In this exercise, we look for the pressure at which LaScAl2O6 (P4/mmm) has a mean nearest-neighbour distance of 1.9796 Å, to within 0.0010 Å. The calculations use r2SCAN+rVV10 in VASP. The settings you can choose from are 0, 3, 6 and 9 GPa, and nothing in between can be run.

Our first run is at 3 GPa. The result is 1.9709 Å. So far the value is too low. Since pressure usually brings the atoms closer together, the next run uses 0 GPa, which gives 1.9793 Å. We are within the tolerance now, so the search stops here after two runs.